**Searching among crystals of two elements for a chosen minimum direct gap**

The question here is which of 10 crystals of two elements has a minimum direct gap of 2.0 eV, within 0.2 eV. The minimum direct gap is calculated with HSE06@PBE in GPAW, one candidate at a time. The geometries used here come from an earlier relaxation with PBE+D3(BJ). The following table gives the known mean atomic mass for every candidate.

```
candidate          mean atomic mass (u)
TeF4 (P2_12_12_1)                  40.7
SnO (Cmc2_1)                       67.4
CdS (wurtzite)                     72.2
InTe (P-6m2)                      121.2
SnCl4 (P2/c)                       52.1
ZnO (P4_2/mnm)                     40.7
H2O (I4_1/amd)                      6.0
CdS (zinc blende)                  72.2
MgCl2 (R-3m)                       31.7
SbCl3 (R-3)                        57.0
```

In earlier results for crystals of two elements, the mean atomic mass and the minimum direct gap mostly move in opposite directions, those with a higher mean atomic mass having a smaller minimum direct gap. We follow this trend in choosing.

Starting with SnCl4, we obtain 3.6 eV. The result is too high. Following the rule of thumb, we pick CdS (zinc blende), which has a higher mean atomic mass of 72.2 u, and obtain 2.0 eV. It matches the target of 2.0 eV, and the search stops with this crystal.